At which pressure does the minimum direct gap of RbLiTa2O6 (R32) come to 2.346 eV, within 0.020 eV? Calculations with PBEsol in SIESTA are used to answer this. Results can be obtained for 0, 5, 10 and 20 GPa, and for no setting in between or beyond.

A first run at 0 GPa yields 2.215 eV.

Starting from an extreme setting gave a value that is too low. That leaves settings on one side only, and the next run, with 5 GPa, gives 2.352 eV.

This is within the tolerance, and the search ends here.